Which of 12 crystals of four elements has a degree of spin polarisation near the Fermi level of 80.9 %, within 4.0 %? The degree of spin polarisation near the Fermi level is calculated for one candidate at a time with PW91 in GPAW. The crystal structures had been relaxed beforehand with PBEsol. For all candidates, the mean atomic mass is available in advance, as follows.

```
candidate            mean atomic mass (u)
MnFePd3Pt3 (Amm2)                   126.9
VMnB2O6 (R-3)                        22.3
Mn2Pt2SnSb (R3m)                    123.4
RuSnPb2O6 (I4/m)                     73.0
NbMn2FeO6 (R3)                       35.5
Hf3Co3SiGe2 (P-62m)                  98.4
Pt2Re2SnSb (R3m)                    167.2
TaCo4Ir2W (Amm2)                    123.1
CaCr2AsP (I4mm)                      50.0
HfCoNiSi2 (I-4m2)                    70.5
AlRuBi2O6 (Fm-3m)                    64.2
MnZnCd2O4 (P3m1)                     51.1
```

Previous calculations on crystals of four elements show that a lower degree of spin polarisation near the Fermi level is mostly found together with a higher mean atomic mass. The next candidate is chosen with this in mind. Hf3Co3SiGe2 is calculated first. Its degree of spin polarisation near the Fermi level is 3.3 %. Being too low, the last result points to a lower mean atomic mass. VMnB2O6, with 22.3 u, is calculated next and gives 100.0 %. On a linear estimate from the last two results, a mean atomic mass of roughly 37.3 u is required. The nearest remaining candidate is NbMn2FeO6, at 35.5 u, which yields 78.5 %. This is the crystal that was sought, and the search ends here.